Which of 9 crystals of space group P31m has an estimated Vickers hardness of 3.88 GPa, within 0.60 GPa? To find out, we calculate the estimated Vickers hardness with PET-OMat-S in UPET 0.3.1, one candidate at a time. For each candidate, the volume per atom is known from previous calculations. These values are collected here.

```
candidate,volume per atom (Å³)
Al3GaB2Sb6,25.97
AlGa5Sb6,30.07
Ga5InAs3P3,23.19
Al5GaN6,10.81
Al2GaB3N6,8.50
Si6Ge5Sn,22.85
Al6P5N,18.67
GaIn5As3P3,26.99
Ga6AsN5,13.33
```

To choose among the candidates, we relied on a trend seen in earlier results for crystals of space group P31m: a larger volume per atom mostly goes with a lower estimated Vickers hardness.

The first candidate is Ga6AsN5, and its estimated Vickers hardness comes out as 12.76 GPa. That is too high. The next candidate should have a larger volume per atom, so we choose Al3GaB2Sb6, with 25.97 Å³, and obtain 4.95 GPa. From a linear estimate based on the last two results, a volume per atom of about 27.70 Å³ should reach the target. The best match left is GaIn5As3P3, at 26.99 Å³, which gives 4.40 GPa. With this result the crystal meets the requirement, and the search stops.